Calculations with PET-OMat-S in UPET 0.3.1 were used to find at which pressure the density of Cu3Ag3Sn2 (R3m) came to 9.432 g/cm³, within 0.030 g/cm³. Calculations could be carried out only at 0, 1.5, 3, 4.5 and 6 GPa.

A first calculation at 0 GPa yielded 9.147 g/cm³.

3 GPa was tried next and gave 9.432 g/cm³. It had been chosen because the value was too low and because pressure raises the density.

This lay within the tolerance, and no further settings were tried.